We searched 11 crystals of space group R-3 that contain oxygen for a maximum zone-centre phonon frequency without LO shift of 613.19 cm⁻¹ (tolerance 30.00 cm⁻¹), calculating one candidate after another with SevenNet-l3i5 in SevenNet. For all candidates the mean atomic mass is already available:

| candidate | mean atomic mass (u) |
|---|---|
| TaNbH2O6 | 37 |
| InCuC2O6 | 30 |
| La2ZrPbO6 | 67 |
| Li2NbAsO6 | 28 |
| TaNbAg2O6 | 59 |
| MoGeH2O6 | 27 |
| HfZnO3 | 58 |
| Sr2ScTaO6 | 50 |
| La2LuAlO6 | 58 |
| Y2CdSiO6 | 41 |
| Li2TaNbO6 | 38 |

Going by earlier results for crystals of space group R-3 that contain oxygen, candidates with a higher mean atomic mass should mostly have a lower maximum zone-centre phonon frequency without LO shift, so the choice is made on that basis. The first candidate is Y2CdSiO6, with a maximum zone-centre phonon frequency without LO shift of 692.44 cm⁻¹. The value is too high, so the next candidate, Sr2ScTaO6, has a higher mean atomic mass (50 u). It yields 802.41 cm⁻¹. Sr2ScTaO6 does not follow the rule of thumb: its result lies further from the target, so the mean atomic mass alone is not enough. We continued. Since the result is too high, I moved to TaNbAg2O6, whose mean atomic mass is higher at 59 u. The result is 867.13 cm⁻¹. For TaNbAg2O6 the value went the wrong way despite the rule of thumb, which shows that the mean atomic mass does not decide everything. We carried on. With the result too high, a candidate with a higher mean atomic mass is selected, namely La2ZrPbO6 at 67 u. It yields 610.77 cm⁻¹. That identifies the crystal sought, and no further candidates are needed.